At which pressure does Fe3Pt (Cu3Au type) reach a density of 11.81 g/cm³, within 0.03 g/cm³? Runs with RPBE in GPAW 26.7.0 answer this. The grid of settings is fixed at 0, 3, 6, 9 and 12 GPa, so every run has to use one of these.

The first calculation, at 0 GPa, returns 11.13 g/cm³.
As pressure raises the density, a value that is too low calls for a step toward 6 GPa. That run gives 11.53 g/cm³.
Straight-line estimate: 10.2 GPa. Next run at 9 GPa, the nearest available, returns 11.71 g/cm³.
Drawing a line through the last two results gives about 10.7 GPa. At 12 GPa the result is 11.88 g/cm³.
The search ends without a match. The target of 11.81 g/cm³ falls between the results for 9 GPa and 12 GPa, two neighbouring settings, and both miss the tolerance. 12 GPa comes closest, with 11.88 g/cm³. Linear interpolation puts the target near 10.8 GPa.